# Finding the biaxial strain in the (010) plane that gives Si5GeN8 (Pm) the minimum direct gap we want

The question was at which biaxial strain in the (010) plane the minimum direct gap of Si5GeN8 (Pm) reaches 5.09 eV, within 0.03 eV. I answered it with HSE06@PBE calculations in GPAW 26.7.0. For the geometries, I used structures relaxed with PBEsol. Only -1.2, 0, +1.2 and +2.4 % are available as settings for these runs.

The first run, at -1.2 %, gave 5.71 eV. After the first result came back too high at an end of the range, the search could only go one way. +1.2 % was next in line and returned 5.44 eV. That went the right way but not far enough, so I went further, to +2.4 %. It gave 5.10 eV. With that, the target of 5.09 eV is met within the tolerance, and the search is done.